Screening of crystals that contain tin for a target mean nearest-neighbour distance

I wanted to find out which of 12 crystals that contain tin had a mean nearest-neighbour distance of 2.5078 Å, within 0.0400 Å. The candidates were calculated one at a time with r2SCAN+rVV10 in VASP.

The table below gives the mean atomic mass of every candidate, which was known before the search.

```
candidate	mean atomic mass (u)
GeSnO2 (Pmn2_1)	56
Mg2Sn (antifluorite)	56
NbSn2BiO6 (R3)	64
GeSn3Se4 (Pm-3m)	93
MgSnTe2 (P4/mmm)	100
GeSnTe4 (Cmc2_1)	117
GeSnO3 (R-3)	48
GeSnS3 (P2_1/c)	58
GeSnSeS (Pc)	76
GeSnTe2 (P4mm)	112
SnSeS (C2/m)	77
V2Ge2SnC (P3m1)	63
```

Since earlier results for crystals that contain tin mostly paired a higher mean atomic mass with a larger mean nearest-neighbour distance, this was used to decide which candidate to try.

1. For the first candidate, GeSnO3, the mean nearest-neighbour distance was 1.9951 Å.
2. Since the result was below the target, I moved to a higher mean atomic mass and took SnSeS (77 u). This gave 2.6167 Å.
3. The last two results, joined by a straight line, pointed to a mean atomic mass of about 72 u. The next candidate was therefore GeSnSeS, with 76 u, and it gave 2.5093 Å.

This matched the target of 2.5078 Å, and the search was stopped.